Aim of this series: pick out, from 13 films with (10-10) faces, a crystal with a surface energy of 0.81 J/m² within 0.10 J/m², calculating one candidate at a time with PBEsol in VASP 6.6.1.

Known from previous calculations, the mean nearest-neighbour distance of the candidates was as follows.

| candidate | crystal structure | film | mean nearest-neighbour distance (Å) |
|---|---|---|---|
| MgSiN2(10-10) | R-3m | 6.5 Å | 1.8925 |
| CoNiS2(10-10) | P-3m1 | 5.8 Å | 2.2253 |
| NiPd(10-10) | P-3m1 | 9.2 Å | 2.4566 |
| NiTe2(10-10) | CdI2 type | 6.6 Å | 2.4926 |
| ZrTaC2(10-10) | R-3m | 5.6 Å | 2.0725 |
| InAs(10-10) | wurtzite | 7.5 Å | 2.5974 |
| CoCuSn2(10-10) | P-3m1 | 6.9 Å | 2.4937 |
| CoAg(10-10) | NiAs type | 4.6 Å | 2.4271 |
| BeO(10-10) | wurtzite | 9.3 Å | 1.5862 |
| NiAs(10-10) | NiAs type | 9.4 Å | 2.3620 |
| BaMg2(10-10) | P6_3/mmc | 17.0 Å | 3.3207 |
| Cu2Ag(10-10) | P-3m1 | 11.7 Å | 2.5067 |
| InNi(10-10) | P6/mmm | 16.5 Å | 2.5670 |

Previous results for films with (10-10) faces had shown that the surface energy was mostly lower where the mean nearest-neighbour distance was larger. This was used to pick candidates.

1. First candidate: InAs(10-10). Its surface energy came out as 0.46 J/m².
2. To bring the value up toward the target, a smaller mean nearest-neighbour distance was tried: NiPd(10-10), at 2.4566 Å, which gave 1.62 J/m².
3. Fitting a straight line to the last two results pointed to a mean nearest-neighbour distance of about 2.5549 Å. Next was InNi(10-10), with 2.5670 Å, the nearest available. Result: 1.32 J/m².

The search ended without a match. The results so far and the rule guiding the search indicated that the wanted crystal should have a mean nearest-neighbour distance between 2.5670 Å and 2.5974 Å, but none of the untried candidates fell in that range. The closest result was that of InAs(10-10), at 0.46 J/m².